## WSiGe (I4mm): biaxial strain in the (001) plane required for a given volume per atom

The biaxial strain in the (001) plane is sought at which WSiGe (I4mm) has a volume per atom of 14.92 Å³ (tolerance 0.02 Å³). Runs are done with revPBE in VASP 6.6.1. Only 0, +0.5, +1 and +1.5 % are available as settings for the runs.

The initial calculation is made at +1.5 % and returns 15.05 Å³. Status: the value is too high. It is known that stretching a crystal usually gives it more volume. Setting +1 % lies on the side this indicates, and its result is 14.93 Å³. This agrees with the target within tolerance, which ends the search.